Target: a volume per atom of 13.03 Å³ for CoIr (R-3m), within 0.01 Å³. Variable: strain along [11-20] under uniaxial stress. Method: PET-OMat-S in UPET. Only the following settings are available: -0.8, 0, +0.8 and +1.6 %.

The first run is at 0 %. It gives 12.91 Å³. Because stretching a crystal usually gives it more volume and the current value is too low, the next setting to try is +0.8 %. This yields 12.97 Å³. A straight line through the last two runs reaches the target at about +1.60 %. The nearest available setting is +1.6 %. It gives 13.03 Å³. This lies within the tolerance. The search ends.